Search for the biaxial strain in the plane normal to [111] that gives PbSe (rock salt) the wanted pressure

Here the question is at what biaxial strain in the plane normal to [111] the pressure of PbSe (rock salt) comes to 2.1 GPa within 0.2 GPa, and it is answered by PBE calculations run in the unnamed code. At -3.89, -0.79, -0.55, +0.67, +3.29 and +4.69 %, and at no other setting, runs could be performed.

Starting at -0.55 %, the calculation yields 0.3 GPa. It is known that stretching a crystal lowers the pressure in it. With the current value too low, -0.79 % is chosen next and yields 0.4 GPa. A straight line through the last two runs reaches the target at about -4.87 %. The nearest available setting is -3.89 %, which gives 2.0 GPa. Since this is within the tolerance, no further runs are needed, and the search is complete after three runs.

In the table that follows, each run mentioned above appears in the order in which it was performed.

\begin{tabular}{lr}
\hline
strain (\%) & pressure (GPa) \\
\hline
-0.55 & 0.3 \\
-0.79 & 0.4 \\
-3.89 & 2.0 \\
\hline
\end{tabular}